**Biaxial strain in the (0001) plane and the mean nearest-neighbour distance of Ge7Sn (R3m)**

Calculations with MACE-MPA-0 in MACE are used to identify the biaxial strain in the (0001) plane that brings the mean nearest-neighbour distance of Ge7Sn (R3m) to 2.4948 Å, within 0.0010 Å. The set of permitted settings comprises -1.5, 0, +1.5 and +3 % and nothing beyond these.

At +1.5 %, the first run produces a value of 2.5001 Å. The result so far is too high. The relation that stretching a crystal usually moves its atoms apart determines the side on which the search continues, and the calculation at −1.5 % yields 2.4871 Å. A straight line through the last two runs reaches the target at about +0.3 %. The nearest available setting is 0 %, which gives 2.4941 Å. This agrees with the target within the tolerance, so no further calculation is required.